There are 10 crystals that contain thallium to choose from, and the goal is an effective electron mass of 0.507 mₑ within 0.010 mₑ. Candidates are calculated in turn with r2SCAN in VASP 6.6.1.

For each candidate, the band gap from earlier calculations is as follows.

| candidate | band gap (eV) |
|---|---|
| Tl3GeF7 (P4/mbm) | 3.94 |
| Tl3AsSe2S (Cm) | 0.97 |
| SrTl2PbI6 (C2/m) | 2.81 |
| KTlAg6Se4 (Cm) | 0.67 |
| Tl3AsSeS2 (Cm) | 1.27 |
| GaTl3S4 (I422) | 0.60 |
| TlBiS2 (R-3m) | 0.73 |
| AlTlAsP (R3m) | 0.49 |
| LuTlO2 (R-3m) | 1.36 |
| Tl2SiF6 (Fm-3m) | 5.37 |

The choice follows a trend seen in earlier results for crystals that contain thallium: those with a larger band gap mostly have a larger effective electron mass as well.

Starting with GaTl3S4, the calculated effective electron mass is 0.301 mₑ. Since the value falls short, a candidate with a larger band gap comes next. That is SrTl2PbI6 (2.81 eV), which gives 0.388 mₑ. The last result lies below the target. Going to a larger band gap, the choice is Tl3GeF7 with 3.94 eV, giving 0.507 mₑ. That result is within the tolerance of the target, so this is the crystal the search was after.